### Finding the pressure that gives SrMnSn (P4/nmm) a target lattice parameter a

I want the pressure at which the lattice parameter a of SrMnSn (P4/nmm) reaches 4.7360 Å, within 0.0040 Å. I calculate it with GAM in VASP 6.6.1. Runs are possible at 0, 0.5, 1, 1.5 and 2 GPa only.

First run, at 0 GPa: 4.7967 Å. The value so far is too high. Since pressure usually shortens the lattice parameters, I moved to 1 GPa, which gave 4.7551 Å.

A linear estimate gives about 1.46 GPa. I take 1.5 GPa, the nearest setting, and get 4.7355 Å. That meets the target of 4.7360 Å, and I end the search.